Tuning the volume per atom of InPdSn2 (P-3m1) by biaxial strain in the (10-10) plane

Task: find the biaxial strain in the (10-10) plane at which the volume per atom of InPdSn2 (P-3m1) reaches 25.0 Å³, within 0.1 Å³. Calculations with PBEsol in CP2K answer this. The available settings are -2.4, -1.2, 0, +1.2 and +2.4 %, and nothing in between can be run.

A first calculation at −1.2 % returns 24.4 Å³. Current value: too low. It is known that stretching a crystal usually gives it more volume. Accordingly, +1.2 % comes next and gives 24.8 Å³. The last two results, joined by a straight line, point to about +2.4 %. At +2.4 %, the closest setting, the value is 25.1 Å³. Close enough to 25.0 Å³. The search stops after three runs.

Every run mentioned so far is collected in the following table, first to last.

<table>
<tr><th>strain (%)</th><th>volume per atom (Å³)</th></tr>
<tr><td>−1.2</td><td>24.4</td></tr>
<tr><td>1.2</td><td>24.8</td></tr>
<tr><td>2.4</td><td>25.1</td></tr>
</table>